We're looking through 11 films that contain gallium for a minimum direct gap of 0.462 eV, with a tolerance of 0.070 eV. The minimum direct gap of each candidate is calculated with PBE in VASP 6.6.1 as we go.

So we start from what earlier calculations give for the mean nearest-neighbour distance of each candidate:

```
candidate            crystal structure                     film  mean nearest-neighbour distance (Å)
Ga2In3Sb2As3(11-20)                R3m                    4.4 Å                                 2.58
AlGa2SbP2(11-20)                  P3m1                    8.1 Å                                 2.42
Al3Ga2AsP4(11-20)                  R3m                    3.9 Å                                 2.32
Ga3AlN4(10-10)                       –  11 Å, Al at the surface                                 1.89
GaInAsP(100)                    Pmn2_1                    8.3 Å                                 2.44
Ga3SbAsP(11-20)                   P3m1                    6.2 Å                                 2.46
Ga2Ge2O7(001)                     C2/c                   13.9 Å                                 1.78
Al2Ga2AsP3(11-20)                  R3m                    5.9 Å                                 2.37
Ga5Bi2Sb3(110)                       –  11 Å, Bi at the surface                                 2.69
Ga2SbP(11-20)                     P3m1                    8.3 Å                                 2.43
Ga3InAs4(010)                       Cm                    6.2 Å                                 2.50
```

Here is what guides the choice: among films that contain gallium, a larger mean nearest-neighbour distance mostly goes with a smaller minimum direct gap, going by earlier results.

The first candidate is Ga2Ge2O7(001), and it gives 2.712 eV.

The value is too high. A crystal with a larger mean nearest-neighbour distance is taken next, Ga5Bi2Sb3(110) (2.69 Å), and gives 0.481 eV.

So the search is over, since this crystal is the one being looked for.